**Finding a wanted change in volume per atom among point defects in crystals that contain tungsten**

Which of 8 point defects in crystals that contain tungsten has a change in volume per atom of 3.26 %, within 0.20 %? We calculate the change in volume per atom one candidate at a time with r2SCAN+D3(BJ) in GPAW 26.7.0. The table below lists the distance to the site's neighbours for every candidate, taken from earlier calculations.

```
candidate  crystal structure                      defect  mean distance to neighbours (Å)
VWMo2S8                 Pmm2                    12.5% As                            2.572
NbW2MoSe8               Pmm2  Cl-doped, cell of 24 atoms                            2.488
WMoSe2S2                  Pm                       25% P                            2.402
WSeS                    P3m1                      25% As                            2.544
NbW2MoS8                  Cm                     12.5% P                            2.407
NbWSe4                 P-6m2                      25% Bi                            3.073
W4Se5S3                   Pm                      25% Ta                            2.504
NbW3SeS7                P3m1                    14.3% Sb                            2.890
```

Among point defects in crystals that contain tungsten, a larger distance to the site's neighbours has mostly gone with a larger change in volume per atom in earlier results, which helps us decide what to try.

For WSeS with 25% As, the first candidate, we obtain -0.83 %.

With the result below the target, the next choice is NbW3SeS7 with 14.3% Sb, which has a larger distance to the site's neighbours of 2.890 Å. Its result is 2.89 %.

The value falls short, so we look for a larger distance to the site's neighbours. NbWSe4 with 25% Bi has 3.073 Å and gives 4.89 %.

After three runs, the search ends without a match. Judging by the results so far and the rule that guided the search, the crystal we want should have a distance to the site's neighbours between 2.890 Å and 3.073 Å, but none of the untried candidates falls in that range. The closest result came from NbW3SeS7 with 14.3% Sb, at 2.89 %.